# The volume per atom of Al2GaAs2P (Cm) versus the strain along [100] under uniaxial stress, and where it meets the target

At what strain along [100] under uniaxial stress does Al2GaAs2P (Cm) get a volume per atom of 22.125 Å³, within 0.020 Å³? Calculations with PET-OMAD-S in UPET 0.3.1 answer that. As for the grid, it covers 0, +1.2, +2.4 and +3.6 % and nothing in between, since no other settings could be run.

A first run at 0 % yields 21.964 Å³.

The value so far is too low. Since stretching a crystal usually gives it more volume, the next setting to try is +1.2 %, which gave 22.113 Å³. That is within tolerance of the target, so the search stops here.